Calculations with r2SCAN in VASP 6.6.1 serve to establish the shear strain between [010] and [100] at which Pb3IF5 (Cmc2_1) attains a minimum direct gap of 3.877 eV, within 0.005 eV. The available runs are restricted to the settings 0, +1.2, +2.4 and +3.6 %.

The initial run is made at 0 % and gives 3.948 eV. Because the initial run was made at the extreme setting and its value was too high, the search could continue in one direction only. At +2.4 % the value is 3.879 eV. At +2.4 % the result is 3.879 eV, which meets the target of 3.877 eV. The search took two runs.